Sought: which of 12 crystals of space group I-4m2 that contain nitrogen has a shear modulus of 42.0 GPa, within 4.0 GPa. The shear modulus is calculated with SevenNet-l3i5 in SevenNet, one candidate at a time. Known formation energy of the candidates, from previous calculations:

<table>
<tr><th>candidate</th><th>formation energy (eV/atom)</th></tr>
<tr><td>Zr2HfNbN4</td><td>-1.55</td></tr>
<tr><td>ZrHf2NbN4</td><td>-1.58</td></tr>
<tr><td>Zr2HfTiN4</td><td>-1.71</td></tr>
<tr><td>Ta2Mo2CN</td><td>-0.42</td></tr>
<tr><td>Hf2NbMoN4</td><td>-1.21</td></tr>
<tr><td>Hf2NbAlN4</td><td>-1.30</td></tr>
<tr><td>YSc2InN4</td><td>-1.29</td></tr>
<tr><td>ScCu2IN2</td><td>-0.25</td></tr>
<tr><td>AlGa4As4N</td><td>-0.24</td></tr>
<tr><td>ZrHf2TiN4</td><td>-1.75</td></tr>
<tr><td>YSc2Ga2N5</td><td>-1.10</td></tr>
<tr><td>Al3P2N</td><td>-0.69</td></tr>
</table>

Previous results for crystals of space group I-4m2 that contain nitrogen indicate that a higher formation energy mostly comes with a lower shear modulus. Candidates were chosen with this in mind.

The search starts with Hf2NbAlN4, for which a shear modulus of 86.2 GPa is obtained.

Too high. Next comes Al3P2N, whose formation energy is higher (-0.69 eV/atom). Result: 43.8 GPa.

This crystal matches the target, so the search is stopped. Total: two runs.